# MgHfSi2O7 (C2): minimum direct gap against biaxial strain in the (010) plane

The target is a minimum direct gap of 4.77 eV for MgHfSi2O7 (C2), within 0.01 eV. The setting to vary is the biaxial strain in the (010) plane. Each run uses PBE in VASP 6.6.1. We can run the calculation at -2.4, -1.2, 0, +1.2 and +2.4 % only.

At +2.4 %, the first run gives 4.89 eV. Run one used an end setting and came out too high. That leaves settings on one side only. Next is +1.2 %, which gives 4.88 eV. The last step went the right way, but not far enough. The next run is at 0 %, further on. It gives 4.84 eV. A linear estimate from the last two runs gives about -2.1 %. The closest setting we can use is -2.4 %. The result is 4.67 eV. The last two runs give a straight line. It reaches the target at about -1.0 %. We run at -1.2 %, the nearest setting, and get 4.77 eV. This meets the target 4.77 eV. No further runs are needed.